The task: find the biaxial strain in the (111) plane at which SiC (zinc blende) has a band gap of 2.238 eV, to within 0.004 eV. Each run is an HSE06 calculation in VASP 6.6.1. All structures had first been relaxed with a separate method, PBE. Keep in mind that runs can be done at -1.5, -1, -0.5 and 0 % and nowhere in between.

We start at 0 % and get 2.261 eV. The first result, taken at an end of the range, was too high. That leaves settings on one side only, so we go on with −0.5 %, which yields 2.235 eV. That is close enough to 2.238 eV, so we stop.